We ask at which strain along [010] under uniaxial stress the volume per atom of Sr2NbRuO6 (C2/m) reaches 13.051 Å³, within 0.010 Å³, and answer with SevenNet-0 calculations in SevenNet. Runs are available at -2, -1, 0, +1 and +2 % and at no other setting.

At 0 %, the first calculation yields 13.003 Å³. The value so far is too low. Since stretching a crystal usually gives it more volume, the search moves to +2 %, which gives 13.101 Å³. A straight line through the last two runs reaches the target at about +1.0 %. The nearest available setting, +1 %, gives 13.051 Å³. This falls inside the tolerance, and no further run is needed.